Calculations with PBE, carried out in VASP, are used to find the share of Ga replaced by Al that brings the lattice parameter c of Ga5InN6 (Cm) to 7.611 Å, within 0.010 Å. The data cover the settings 0, 40, 60, 80 and 100 % and no others.

The first run, at 0 %, gives 7.797 Å. Too high a value at the very first setting, which lies at one end of the range, leaves settings on one side only. Of these, 60 % is tried next and gives 7.658 Å.

The last two runs, joined by a straight line, point to roughly 80 %. 80 % is the closest setting available and yields 7.613 Å. Here the result is close enough to 7.611 Å to fall within the tolerance, which ends the search.